## A search among sheets that contain selenium for a given electron affinity

This search looks among 11 sheets that contain selenium for one with an electron affinity of 4.0 eV, within 0.1 eV. Candidates are calculated one by one with PBE+D3(BJ) in GPAW 26.7.0.

For each candidate, earlier calculations provide the mean nearest-neighbour distance. These values are given in the table.

| candidate | form | mean nearest-neighbour distance (Å) |
|---|---|---|
| Ga3TeSe2 | single layer | 2.496 |
| Zr2HfSe6 | single layer | 2.677 |
| ZrHf3Se3S5 | 2 layers | 2.575 |
| Y2Te2Se | parallel, Te over Y | 2.960 |
| W2MoSe2S4 | single layer | 2.432 |
| In3Se2S | single layer | 2.594 |
| TiSe2 | parallel, Se over Se | 2.545 |
| W2Se3S | single layer | 2.473 |
| ZrHf3Se8 | 2 layers | 2.672 |
| Ga2TeSe | 4 layers | 2.518 |
| Ga3Se2S | single layer | 2.428 |

Earlier results for sheets that contain selenium show a trend. Those with a larger mean nearest-neighbour distance mostly have a larger electron affinity. We use this to guide the choice.

The search begins with Zr2HfSe6. Its electron affinity is 5.1 eV.

The result is above the target. The next choice is W2Se3S, with a smaller mean nearest-neighbour distance of 2.473 Å. It gives 3.5 eV.

Joining the last two results by a straight line points to a mean nearest-neighbour distance near 2.537 Å. TiSe2 is nearest among those left, with 2.545 Å, and gives 5.7 eV.

By a linear estimate, the target needs a mean nearest-neighbour distance of about 2.489 Å. Among the remaining crystals, Ga3TeSe2 is closest at 2.496 Å. Its result is 3.8 eV.

A straight line through the last two results puts the target at a mean nearest-neighbour distance of about 2.501 Å. Of the candidates left, Ga2TeSe comes nearest, with 2.518 Å. It gives 4.0 eV.

The value fits the target within the tolerance. The search ends after five runs.